At which pressure does the lattice parameter c of CaSnO3 (R-3) come to 14.664 Å? We accept results within 0.030 Å. The calculations use PET-MAD-S 1.6 in UPET 0.3.1. Only the following settings are possible for the runs: 0, 3, 6, 9 and 12 GPa.

We start at 6 GPa. The result is 14.970 Å.

The value so far is too high. We know that pressure usually shortens the lattice parameters. So the next run used 12 GPa. It gave 14.665 Å.

This is within the tolerance of the target, so the search ends.